The task is to find, among 14 crystals of space group I4/mcm, one with a formation energy of -1.2562 eV/atom ± 0.1000 eV/atom. Candidates are calculated one after another with PBEsol in Quantum ESPRESSO.

The following values of mean nearest-neighbour distance come from earlier calculations on the candidates.

```
candidate,mean nearest-neighbour distance (Å)
ZnSnO3,2.0614
Zr2Al,2.8165
PdGe2,2.6034
V4MoSi3,2.4279
Fe2B,2.1168
KBrF4,2.0582
GePb3O5,2.1057
Ba3SiO5,2.1143
MgHfO3,2.0967
Zr2Ni,2.6761
TiSn2,2.8362
ScAlO3,1.9084
BaZrO3,2.2468
Zr2Fe,2.6725
```

The choice of candidates is guided by a trend seen in earlier results for crystals of space group I4/mcm: where the mean nearest-neighbour distance is larger, the formation energy is mostly higher as well.

Starting with Fe2B, the calculated formation energy is -0.3763 eV/atom. The value is too high, so the search turns to a smaller mean nearest-neighbour distance: ScAlO3, at 1.9084 Å, gives -3.1924 eV/atom. A straight line through the last two results puts the target at a mean nearest-neighbour distance of about 2.0517 Å. Of the remaining candidates, KBrF4 comes nearest (2.0582 Å), and it gives -1.7409 eV/atom. Assuming a linear relation through the last two results, the target corresponds to a mean nearest-neighbour distance of about 2.1082 Å. The remaining candidate closest to this is GePb3O5, with a mean nearest-neighbour distance of 2.1057 Å, and it yields -1.2833 eV/atom. The deviation is within the tolerance. The crystal sought has therefore been found after four runs.